The question is which of 13 films that contain phosphorus has a work function of 5.091 eV, within 0.050 eV. I calculate the work function with LDA in VASP, one candidate at a time.

The table below lists the mean nearest-neighbour distance of each candidate from earlier calculations.

| candidate | crystal structure | film | mean nearest-neighbour distance (Å) |
|---|---|---|---|
| WP(100) | Pnma | 8.5 Å | 2.43 |
| B2PN(11-20) | R3m | 4.3 Å | 1.60 |
| B3SbAsP(11-20) | P3m1 | 5.1 Å | 1.99 |
| Nb2AsP(010) | Imm2 | 5.1 Å | 2.49 |
| W3Mo3Ge4P2(10-10) | – | 8 Å, P at the surface | 2.47 |
| W4SbP3(100) | – | 11 Å, Sb at the surface | 2.49 |
| BP(110) | zinc blende | 4.8 Å | 1.91 |
| Mo3P2C(10-10) | – | 8 Å, C at the surface | 2.27 |
| GaBP2(11-20) | R3m | 5.2 Å | 1.99 |
| In3SbP2(010) | – | 9 Å, P at the surface | 2.83 |
| W4P3C(100) | – | 11 Å, C at the surface | 2.32 |
| W4P3N(100) | – | 11 Å, N at the surface | 2.26 |
| WP2(010) | Cmc2_1 | 22.2 Å | 2.26 |

Earlier results for films that contain phosphorus show that those with a larger mean nearest-neighbour distance mostly have a smaller work function. This relation guides the choice among the candidates.

I began with Nb2AsP(010). Its work function comes out as 4.647 eV. Since the result is below the target, I picked a crystal with a smaller mean nearest-neighbour distance: W4P3N(100), at 2.26 Å. It gives 5.046 eV. The result meets the target value 5.091 eV, so this is the crystal I was looking for.